For Ge (R-3), we vary the biaxial strain in the (0001) plane until the density matches 5.33 g/cm³ to within 0.01 g/cm³, calculated with GFN1-xTB in tblite. No setting other than 0, +0.8, +1.6 and +2.4 % can be sampled.

At 0 %, the initial calculation yields 5.38 g/cm³. +0.8 % is chosen next because the value is too high and stretching a crystal usually lowers its density. This run gives 5.33 g/cm³. The result is close enough to the target of 5.33 g/cm³, so no further runs are needed.